For AlP (zinc blende), the task is to tune the share of P replaced by Sb until the density is 3.87 g/cm³ to within 0.09 g/cm³. The calculations were done with PBEsol in VASP. Runs are limited to 0, 25, 50, 75 and 100 %, and no other settings are available.

The first run, at 0 %, gives 2.35 g/cm³.

Since the first run used an extreme setting and its value was too low, the search can only move one way from there. The next run, with 50 %, gave 3.49 g/cm³.

Drawing a straight line through the last two results puts the target at roughly 67 %. The closest available setting, 75 %, gives 3.90 g/cm³.

That sits within the tolerance of the target, so no further runs are needed. Total: three runs.